### Selection of sheets that contain iodine by effective electron mass

The search seeks, among 10 sheets that contain iodine, one with an effective electron mass of 0.30 mₑ to within 0.01 mₑ, calculating each candidate in turn with r2SCAN+D3(BJ) in VASP.

Earlier calculations give the following minimum direct gaps for the candidates.

| candidate | form | minimum direct gap (eV) |
|---|---|---|
| SbI3 | 2 layers | 2.41 |
| BiTeI | single layer | 2.23 |
| MgZnI4 | 2 layers | 2.72 |
| MgI2 | single layer | 4.73 |
| ZrIN | single layer | 1.77 |
| BiSbS2I2 | 2 layers | 1.95 |
| Cd2I3Cl | 2 layers | 2.54 |
| Hg3AsSe3SI | 3 layers | 0.98 |
| CdI2 | single layer | 3.12 |
| HgI2 | single layer | 2.24 |

Earlier results for sheets that contain iodine show that those with a larger minimum direct gap mostly have a larger effective electron mass, which guides the choice of candidates.

1. The first calculation, of BiSbS2I2, yields 0.34 mₑ.
2. To lower the result, ZrIN, with a smaller minimum direct gap of 1.77 eV, is calculated next: 0.30 mₑ.

This meets the target of 0.30 mₑ within the tolerance, so the crystal is the one looked for.